This section determines, by PBEsol calculations in VASP, the biaxial strain in the (10-10) plane that brings the mean nearest-neighbour distance of GaP (wurtzite) to 2.3586 Å with a tolerance of 0.0010 Å. The set of permitted settings is limited to -2, -1, 0, +1 and +2 %, and any run must use one of these.

Starting at 0 % yields 2.3507 Å.

It is known that stretching a crystal usually moves its atoms apart. With the present value too low, the search therefore moves to +2 %, which returns 2.3580 Å. This falls within tolerance, so the search is complete after two runs.